Which of 11 crystals of three elements has a maximum zone-centre phonon frequency without LO shift of 550.26 cm⁻¹, within 20.00 cm⁻¹? The maximum zone-centre phonon frequency without LO shift is calculated with PET-OMAD-S in UPET 0.3.1, one candidate at a time.

From earlier calculations we already know the bulk modulus of every candidate. These values are collected in the following table.

```
candidate     structure  bulk modulus (GPa)
GaBO3              R-3c              197.24
HfInCu2         Heusler              125.89
HfTiN2              R3m              194.77
MgAuSb     half-Heusler               70.47
Ta3VC4           P2_1/m              293.01
PtW2Si3              Cm              224.97
Al4CuAg          P4/mmm               84.45
Y3AlC             Pm-3m               79.33
HfPdSi             Pnma              165.20
Cs2PtS2            Immm               35.60
Ge2Pb5C3            R3m               55.89
```

Among crystals of three elements, a higher bulk modulus mostly goes with a higher maximum zone-centre phonon frequency without LO shift, according to earlier results. This helps us choose the next candidate.

1. Starting with GaBO3, we find a maximum zone-centre phonon frequency without LO shift of 1222.97 cm⁻¹.
2. Too high. We therefore choose Cs2PtS2, whose bulk modulus is lower (35.60 GPa), and find 339.89 cm⁻¹.
3. Drawing a straight line through the last two points, we expect the target near a bulk modulus of 74.11 GPa. The closest remaining candidate is MgAuSb, at 70.47 GPa, which yields 196.86 cm⁻¹.
4. Contrary to the rule of thumb, MgAuSb takes us further from the target. Other factors besides the bulk modulus must play a role, and we carry on. We are below the target, so we move to HfTiN2, with a higher bulk modulus of 194.77 GPa. Its result is 541.84 cm⁻¹.

That matches the target of 550.26 cm⁻¹, and the search is complete.